For SiGeO4 (Cmmm), find the strain along [100] under uniaxial stress that gives a density of 5.241 g/cm³, within 0.009 g/cm³. Method SevenNet-l3i5, program SevenNet. Settings other than -2.4, -1.2, 0, +1.2 and +2.4 % cannot be run.

Beginning at 0 %: 5.189 g/cm³.

The result so far is too low, and stretching a crystal usually lowers its density. -1.2 % is therefore next and gives 5.235 g/cm³.

The target of 5.241 g/cm³ is met within tolerance, so the search stops here.